This memo tracks a search on In5As4P (I-4). The strain along [100] under uniaxial stress is varied until the mean nearest-neighbour distance is 2.601 Å within 0.001 Å. All runs use PBE+D3(BJ) in VASP 6.6.1. Results can be obtained only for -3, -2, -1 and 0 %.

At 0 %, the first calculation gives 2.603 Å. The value so far is too high. Since stretching a crystal usually moves its atoms apart, the next setting is -2 %. It gives 2.598 Å.

A linear estimate puts the target near -0.8 %. The run at -1 %, the nearest available, gives 2.601 Å. The result is close enough to 2.601 Å. The search ends here, after three runs.

For reference, each run is listed below in sequence.

| strain (%) | mean nearest-neighbour distance (Å) |
|---|---|
| 0 | 2.603 |
| -2 | 2.598 |
| -1 | 2.601 |